At which biaxial strain in the (001) plane does Zr3HfO8 (Amm2) have a minimum direct gap of 6.48 eV? A deviation of up to 0.01 eV is accepted. The search uses HSE06@PBE calculations run in GPAW 26.7.0. Each crystal structure was first relaxed with PBE. The present values were calculated afterwards. The set of accessible settings is limited to -3, -2, -1 and 0 %.

The first run is made at 0 %. It gives 6.25 eV. Step one took the extreme setting. The value came out too low. This leaves settings on a single side. -2 % is chosen next. The result is 6.41 eV.

Drawing a straight line through the last two runs puts the target at about -2.9 %. The run is made at -3 %, as close as possible. It gives 6.49 eV. This lies within the tolerance. The search ends after three runs.